At which strain along [100] under uniaxial stress does the volume per atom of W2TeS3 (Imm2) reach 20.317 Å³, within 0.009 Å³? This is determined by calculations with rev-vdW-DF2 in CP2K. No settings other than -0.5, 0, +0.5 and +1 % were considered in the calculations.

A first run is made at 0 %. It gives 20.377 Å³. The next run used -0.5 %, which gave 20.316 Å³. This setting was chosen on the side indicated by physics, since stretching a crystal usually gives it more volume and the preceding value was too high. The deviation from the target is within the tolerance. The search was therefore closed. Interpolation between the runs places the exact value of 20.317 Å³ at about -0.492 %.